**What biaxial strain in the (111) plane gives AlN (zinc blende) the wanted mean nearest-neighbour distance**

For AlN (zinc blende) I look for the biaxial strain in the (111) plane that brings the mean nearest-neighbour distance to 1.900 Å, give or take 0.001 Å, using PBEsol in the unnamed code. The settings available to me are -2, -1, 0, +1 and +2 %, and no others.

At -2 % the first run gives 1.871 Å. Stretching a crystal usually moves its atoms apart. With the current value too low, that points me to -1 %, and the run there gives 1.883 Å.

Taking the last two points as a straight line puts the target at roughly +0.4 %, so I go to 0 %, the nearest setting. It gives 1.896 Å. The step went the right way but fell short. At +2 %, further on, I get 1.900 Å. This is close enough to 1.900 Å, and the search ends.